Using PBEsol in Quantum ESPRESSO 7.5, runs on AlInP2 (P3m1) are made at several values of biaxial strain in the (0001) plane until the phonon-limited electron mobility at 300 K normal to the strained plane comes to 212 cm²/(V s), within 5 cm²/(V s). For the mobility, the bands were fitted to HSE06 in VASP, and the electron–phonon couplings come from a GGA in Quantum ESPRESSO. It should be recorded that runs were possible at -4.5, -3, -1.5 and 0 % and at no other settings.

Starting at -4.5 %, the calculation yielded 237 cm²/(V s). Because the first run was made at the extreme setting and its result was too high, the search can proceed in one direction only. The run at -3 % followed and gave 222 cm²/(V s). A straight line through the last two runs reaches the target at about -2.0 %. The nearest available setting, -1.5 %, gave 199 cm²/(V s). No available setting gives a result within the tolerance. The two settings on either side of the target of 212 cm²/(V s) are -3 % and -1.5 %, and the closer of them is -3 %, which gave 222 cm²/(V s). Linear interpolation between their results indicates a setting of about -2.3 %.